# Finding the strain along [100] under uniaxial stress that gives Nb2W5 (C2/m) a chosen density

The target is a density of 16.14 g/cm³ for Nb2W5 (C2/m), with a tolerance of 0.01 g/cm³. Runs with PBEsol in VASP are made at different values of the strain along [100] under uniaxial stress until it is met. The accessible settings are limited to -1, 0, +1 and +2 %.

The search begins at 0 %, which yields 16.26 g/cm³. Because stretching a crystal usually lowers its density, the search can respond to a value that is too high in a definite way. It continues with +2 %. That run gives 16.14 g/cm³. The target of 16.14 g/cm³ is thus met within the tolerance. The search ends after two runs.